The question is which of 11 crystals that contain oxygen reaches a minimum direct gap of 4.114 eV, to within 0.200 eV. Each candidate is calculated in turn using rev-vdW-DF2 in Quantum ESPRESSO 7.5.

Values of mean nearest-neighbour distance from earlier calculations are collected for all candidates in the following table.

```
candidate  structure  mean nearest-neighbour distance (Å)
P2O3           Fd-3m                                 1.67
CO2             Pnma                                 1.17
CdSn3O4           Cm                                 2.17
ZnO         P4_2/mnm                                 1.95
B2O3            R-3c                                 1.38
MgSi2GeO6         R3                                 1.82
Pb3TeO6       P2_1/m                                 2.07
Pb3P2O8         R-3m                                 1.76
Si3SnO6           R3                                 1.86
Tl2O            R-3m                                 2.55
ScHO2         Cmc2_1                                 1.54
```

Earlier results for crystals that contain oxygen show that those with a larger mean nearest-neighbour distance mostly have a smaller minimum direct gap. This was used to guide the choice of the next candidate.

For the first candidate, MgSi2GeO6, the result is 3.445 eV.

Too low, so a crystal with a smaller mean nearest-neighbour distance is tried: P2O3, at 1.67 Å, which gives 4.142 eV.

This crystal is therefore the one the search was looking for.